For GeSnO4 (Cmmm), which biaxial strain in the (001) plane gives a mean nearest-neighbour distance of 1.968 Å? A result within 0.001 Å counts. We find out with PBE+D3(BJ) in VASP 6.6.1. The calculations can be done at 0, +1, +2 and +3 %. No other settings are available.

We start at +3 %. The result is 1.976 Å.

With the value too high, we look to what we know: stretching a crystal usually moves its atoms apart. This points to +2 %, which gives 1.968 Å. That falls within the tolerance. We are done after two runs.